### Target bulk modulus of Se (Pm-3m): scan over share of Se replaced by S

Calculations with PBEsol in ABINIT 10.8.3 were used to find the share of Se replaced by S giving Se (Pm-3m) a bulk modulus of 86.3 GPa, within 0.6 GPa. No runs were possible between or beyond the listed settings, which were 0, 25, 50 and 100 %.

The run at 100 % came first and gave 94.0 GPa.

After the first run at an extreme setting gave a value that was too high, the search was limited to settings on one side. The result for 25 % was 86.0 GPa. This was within the tolerance, and the search ended after two runs.